The target is a minimum direct gap of 2.328 eV for GaAlN2 (P3m1), with a tolerance of 0.010 eV. The setting varied is biaxial strain in the (10-10) plane. Each run is a PBEsol calculation in Quantum ESPRESSO 7.5. The choice of setting is limited to 0, +0.5, +1 and +1.5 %.

Starting at 0 % gives a value of 2.587 eV. The search began at the end of the range. That first value was too high. So the remaining settings all lie on one side. Next comes +1 %, which gives 2.416 eV. A straight line through the last two runs reaches the target at about +1.51 %. The nearest available setting is +1.5 %. It gives 2.330 eV. That is within the allowed distance from 2.328 eV. The search is complete.